The aim is to identify, among 10 crystals that contain platinum, one with a longitudinal speed of sound of 4.7 km/s (within 0.1 km/s), calculating candidates one after another with PET-OMat-S in UPET.

The mean atomic mass is already known for every candidate and is listed below.

| candidate | structure | mean atomic mass (u) |
|---|---|---|
| PdPtTe2 | P-3m1 | 139 |
| Pd2PtIrSi4 | Pm | 89 |
| NiPt3Si3Ge | Pm | 100 |
| Fe2Ni2Pt | I4mm | 85 |
| CoNiPdPt | Pm | 105 |
| Co2Pt2SiSn3 | Pm | 112 |
| CoNiPt6Si8 | Cm | 95 |
| MnAl5Co2PtIr | Pm | 70 |
| AgAuPt | C2/c | 167 |
| ZnNiPt2 | C2/m | 129 |

For crystals that contain platinum, earlier results indicate that the longitudinal speed of sound is mostly lower where the mean atomic mass is higher. This relation was used to choose candidates. The first candidate is Co2Pt2SiSn3, with a calculated longitudinal speed of sound of 4.2 km/s. Below target. Next is CoNiPt6Si8, chosen for its lower mean atomic mass (95 u), with the result 5.0 km/s. Joining the last two results by a straight line gives an estimated mean atomic mass of about 101 u, and NiPt3Si3Ge, with 100 u, is the closest candidate left. Its result is 4.6 km/s. The search thus ends with this crystal, which meets the target within the tolerance.